Locating the biaxial strain in the (001) plane at which Al4GaInAs6 (C222) attains a given mean nearest-neighbour distance

Using GPAW with PBEsol, we determine the biaxial strain in the (001) plane at which the mean nearest-neighbour distance of Al4GaInAs6 (C222) comes to 2.4840 Å, allowing a tolerance of 0.0010 Å. Runs are limited to -1.2, 0, +1.2 and +2.4 %, and no intermediate settings are available.

We begin at 0 %, which gives 2.4751 Å. So far the value is too low. It is known that stretching a crystal usually moves its atoms apart. The search therefore moves to +2.4 %, which gives 2.4941 Å. Drawing a straight line through the two most recent points gives about +1.1 % for the target. The closest setting we can use is +1.2 %, and it yields 2.4845 Å. The deviation from the target is now within the tolerance. In all, three runs were made.